Which of these 12 films that contain antimony has an ionisation energy of 4.93 eV, within 0.10 eV? We calculate the ionisation energy one candidate at a time, using PBEsol in VASP 6.6.1. From earlier calculations, the mean nearest-neighbour distance of every candidate is known. It is listed below.

| candidate | crystal structure | film | mean nearest-neighbour distance (Å) |
|---|---|---|---|
| AlSb(110) | zinc blende | 8.7 Å | 2.6592 |
| KMgSb(10-10) | P6_3mc | 8.3 Å | 2.9465 |
| K3Sb(0001) | P6_3/mmc | 5.3 Å | 3.5295 |
| GaAlSb2(100) | P-4m2 | 15.2 Å | 2.6482 |
| Al2InSb3(100) | Imm2 | 4.4 Å | 2.6563 |
| GeSnSb2Te3Se2(010) | Cm | 5.9 Å | 2.6858 |
| AlInSbAs(11-20) | R3m | 3.9 Å | 2.5270 |
| AlInSbN(11-20) | P3m1 | 3.9 Å | 2.0680 |
| AlIn2Sb3(010) | Imm2 | 6.8 Å | 2.7449 |
| CdSb(001) | Pbca | 8.5 Å | 2.7868 |
| In5Bi2Sb3(110) | – | 12 Å, Bi at the surface | 2.8230 |
| NaSbTeSe(11-20) | R3m | 4.2 Å | 2.6870 |

Guide for the choice: among films that contain antimony, a larger mean nearest-neighbour distance has mostly come with a lower ionisation energy in earlier results.

Run 1 is CdSb(001). The ionisation energy comes out at 4.50 eV.

Too low. We choose GaAlSb2(100), with a smaller mean nearest-neighbour distance of 2.6482 Å. It gives 4.66 eV.

By a straight line through the last two results, the target lies near 2.4143 Å in mean nearest-neighbour distance. AlInSbAs(11-20) is closest at 2.5270 Å. It gives 4.93 eV.

That matches the target of 4.93 eV. This is the crystal sought.